At which pressure does the lattice parameter b of Al6CuRu2 (C2/m) reach 3.08 Å, within 0.01 Å? Calculations with r2SCAN in VASP 6.6.1 are used to find out. Runs can be done only at 0, 2.5, 5 and 10 GPa, and at no other settings.

At 2.5 GPa, the first result is 3.12 Å. So far the result is too high, and pressure usually shortens the lattice parameters. That points to 5 GPa, and the run there gives 3.11 Å. The last two runs, joined by a straight line, suggest about 12.5 GPa. At 10 GPa, the nearest setting on offer, the result is 3.08 Å. This is close enough to 3.08 Å, and the search ends.